Which of 8 crystals of space group Pmn2_1 has a Debye temperature of 358 K, within 6 K? We calculate the Debye temperature with MACE-MPA-0 in MACE, one candidate at a time. Earlier calculations give the volume per atom for every candidate, as shown in the following table.

| candidate | volume per atom (Å³) |
|---|---|
| TiNiSiGe | 13.70 |
| HfNbO4 | 20.55 |
| Ti2PdPtSi2 | 14.94 |
| Pt2SiGe | 15.96 |
| CoPtSiGe | 14.29 |
| Pd2SiGe | 15.52 |
| FeNiSi2 | 11.80 |
| Ni2SiGe | 12.85 |

For crystals of space group Pmn2_1, earlier results suggest that a larger volume per atom usually goes with a lower Debye temperature. This helps us decide which candidate to try. The first candidate is HfNbO4, and its Debye temperature comes out as 231 K. We are below the target, so we go to Pt2SiGe, whose volume per atom of 15.96 Å³ is smaller. This gives 273 K. The result is below the target. Following the rule of thumb, we move to a smaller volume per atom and choose TiNiSiGe (13.70 Å³), which gives 391 K. From a linear estimate through the last two points, the target lay near a volume per atom of 14.33 Å³. The nearest candidate left was CoPtSiGe, with 14.29 Å³. Its result was 358 K. This lies within the tolerance, so the search ends with this crystal.